The exercise asked at which thickness of a film with (11-20) faces the electron affinity of AgBr (wurtzite) reached 4.564 eV, within 0.030 eV. Calculations with r2SCAN in VASP were used to answer it. The calculations started from structures that had been relaxed with PBEsol. Only 4.4, 8.7, 13.1 and 17.4 Å were open to calculation, so the answer had to be chosen from among these values.

Starting at 13.1 Å, we found 4.489 eV. As the first value was too low and its trend unknown, a second run was made at 8.7 Å, which gave 4.238 eV. The result had moved away from the target, so 17.4 Å, on the opposite side, was tried next, with 4.560 eV as the result. With the result inside the tolerance around the target of 4.564 eV, the search finished after three runs.